Calculations with PET-OMat-S in UPET determine the biaxial strain in the (001) plane at which TaAs (I4_1md) has a maximum zone-centre phonon frequency without LO shift of 259.78 cm⁻¹, to within 0.80 cm⁻¹. Runs are available only at -0.8, 0, +0.8 and +1.6 %.

First run, at 0 %: 254.04 cm⁻¹. This is below the target. To find which way to go, a second run follows at +0.8 %. It gives 248.32 cm⁻¹. A straight line through the last two runs reaches the target at about -0.80 %. The nearest available setting, -0.8 %, gives 259.31 cm⁻¹. This is within tolerance. The search ends.